**Finding a crystal with a given basal-plane product of resistivity and mean free path among crystals that contain arsenic**

Of 13 crystals that contain arsenic, which reaches a basal-plane product of resistivity and mean free path of 7.635 ×10⁻¹⁶ Ω m² (tolerance 1.000 ×10⁻¹⁶ Ω m²)? Each candidate is calculated in turn with PBEsol in the unnamed code. Candidates and their Fermi velocity from prior calculations:

```
candidate,mean Fermi velocity (×10⁵ m/s)
Mo2BAs (P-6m2),4.3
AlWAsC (P3m1),6.6
ZrHfAsC (P4/mmm),7.3
HfTiAsC (P3m1),3.0
Nb2AsP (P-6m2),3.1
SnAs (I4mm),13.3
TaAs2 (I4/mmm),9.0
CoAs (NiAs type),4.8
ZrAs (NiAs type),4.2
Mo2AsN (P-6m2),4.5
TiAs (NiAs type),2.7
Sc2AsTe (R-3m),4.9
ZrAs (R3m),3.2
```

Guide for the search: in crystals that contain arsenic, earlier results pair a higher Fermi velocity mostly with a smaller basal-plane product of resistivity and mean free path.

1. First run on TiAs: 17.010 ×10⁻¹⁶ Ω m².
2. Since the value is above the target, Mo2AsN follows, with its higher Fermi velocity of 4.5 ×10⁵ m/s. It gives 12.158 ×10⁻¹⁶ Ω m².
3. Linear estimate from the last two results: Fermi velocity about 6.2 ×10⁵ m/s. Closest remaining candidate AlWAsC (6.6 ×10⁵ m/s) gives 12.837 ×10⁻¹⁶ Ω m².
4. The result for AlWAsC moved away from the target, against the rule of thumb. The Fermi velocity is not all that counts. A higher Fermi velocity should lower the result. Candidate ZrHfAsC (7.3 ×10⁵ m/s) gives 12.784 ×10⁻¹⁶ Ω m².
5. The result is too high. The next candidate is TaAs2, with a higher Fermi velocity of 9.0 ×10⁵ m/s. It gives 7.370 ×10⁻¹⁶ Ω m².

That matches the target within tolerance. The search ends with this crystal.